Looking through crystals of space group I-4m2 that contain nitrogen for a crystal of the right lattice thermal conductivity at 300 K

Among 8 crystals of space group I-4m2 that contain nitrogen, the goal is a lattice thermal conductivity at 300 K of 21 W/(m K), within 4 W/(m K). Candidates are calculated individually with PBEsol using VASP. The table below lists the transverse speed of sound of each candidate, as known from earlier calculations.

| candidate | transverse speed of sound (km/s) |
|---|---|
| In3P2N | 2.5 |
| B3PN2 | 8.7 |
| Al3As2N | 3.5 |
| Al2GaP2N | 4.2 |
| Al2GaN3 | 5.2 |
| AlGa2N3 | 4.6 |
| AlIn2N3 | 3.4 |
| Ga2InN3 | 3.6 |

To choose the next candidate, it helps that for crystals of space group I-4m2 that contain nitrogen a higher transverse speed of sound has mostly gone with a higher lattice thermal conductivity at 300 K in earlier results. First up is AlIn2N3, and its lattice thermal conductivity at 300 K is 70 W/(m K). Too high, so the next choice is In3P2N, whose transverse speed of sound is lower at 2.5 km/s. The result is 23 W/(m K). So this is the one, and the search ends after two runs.